## Searching films that contain tellurium for a target work function

Which of 12 films that contain tellurium has a work function of 4.535 eV, within 0.030 eV? We calculate the work function with PBE in Quantum ESPRESSO, one candidate after another.

The table below collects the mean nearest-neighbour distance of every candidate from earlier calculations.

```json
[
  {"candidate": "IrTe2(100)", "crystal structure": "–", "film": "10 Å, Te at the surface", "mean nearest-neighbour distance (Å)": 2.62},
  {"candidate": "ZrTe(100)", "crystal structure": "Pnma", "film": "14.8 Å", "mean nearest-neighbour distance (Å)": 2.91},
  {"candidate": "LiGaCuPTe(110)", "crystal structure": "–", "film": "10 Å, Cu at the surface", "mean nearest-neighbour distance (Å)": 2.48},
  {"candidate": "MnFeTe2(11-20)", "crystal structure": "P-3m1", "film": "4.1 Å", "mean nearest-neighbour distance (Å)": 2.68},
  {"candidate": "InTe(001)", "crystal structure": "rock salt", "film": "12.6 Å", "mean nearest-neighbour distance (Å)": 3.08},
  {"candidate": "CrTe(001)", "crystal structure": "rock salt", "film": "11.4 Å", "mean nearest-neighbour distance (Å)": 2.81},
  {"candidate": "NiPdTeSe(11-20)", "crystal structure": "P3m1", "film": "5.9 Å", "mean nearest-neighbour distance (Å)": 2.47},
  {"candidate": "LaTe(001)", "crystal structure": "rock salt", "film": "9.7 Å", "mean nearest-neighbour distance (Å)": 3.15},
  {"candidate": "TeS2(001)", "crystal structure": "–", "film": "10 Å, S at the surface", "mean nearest-neighbour distance (Å)": 2.58},
  {"candidate": "Au2Ge2Te5(11-20)", "crystal structure": "P-3m1", "film": "4.2 Å", "mean nearest-neighbour distance (Å)": 2.72},
  {"candidate": "Nb4AlTe8(001)", "crystal structure": "F-43m", "film": "5.6 Å", "mean nearest-neighbour distance (Å)": 2.73},
  {"candidate": "Pb3TeSe2(010)", "crystal structure": "C2/m", "film": "6.7 Å", "mean nearest-neighbour distance (Å)": 3.07}
]
```

Earlier results establish a rule that holds for films that contain tellurium: as the mean nearest-neighbour distance rises, the work function mostly falls. This rule steers the search.

We calculate Pb3TeSe2(010) first and obtain 4.446 eV.

To bring the result up, we take a crystal with a smaller mean nearest-neighbour distance, namely ZrTe(100) at 2.91 Å. Its result is 4.515 eV.

With this value within the tolerance, the search has found its crystal after two runs.